### Shear strain between [001] and [100] and the mean nearest-neighbour distance of Fe2CoNi (P4/mmm)

At which shear strain between [001] and [100] does the mean nearest-neighbour distance of Fe2CoNi (P4/mmm) reach 2.4019 Å, within 0.0020 Å? Calculations with PBEsol in VASP answer this. The calculations can be done at 0, +1.5, +3 and +4.5 % only.

At 0 %, the first run yields 2.4256 Å. The search started from an extreme setting. That run gave a value that was too high. All remaining settings therefore lie on one side. The next choice was +1.5 %, which gave 2.4135 Å. Drawing a straight line through the last two results gives about +2.9 %. The run at +3 %, the nearest setting, yields 2.4015 Å. The search ends here. The setting +3 % gives 2.4015 Å, which meets the target.